InN (wurtzite): adjusting share of In replaced by Al to reach a given lattice parameter a

I ask at which share of In replaced by Al the lattice parameter a of InN (wurtzite) reaches 3.2208 Å, within 0.0200 Å, and answer it with PBE calculations in ABINIT 10.8.3. I can only run calculations at the following settings: 0, 25, 50, 75 and 100 %.

A first calculation at 100 % yields 3.1301 Å. The first run used a setting at one end of the available range, and its result was too low. Only the settings on one side of it are left, so I run 50 % next. It gives 3.3355 Å. A straight line through the last two runs reaches the target at about 78 %. The nearest setting available is 75 %, which gives 3.2291 Å. This meets the target of 3.2208 Å within the tolerance, so no further run is needed.

For reference, here are all the runs described so far, in the order they were made.

| share replaced (%) | a (Å) |
|---|---|
| 100 | 3.1301 |
| 50 | 3.3355 |
| 75 | 3.2291 |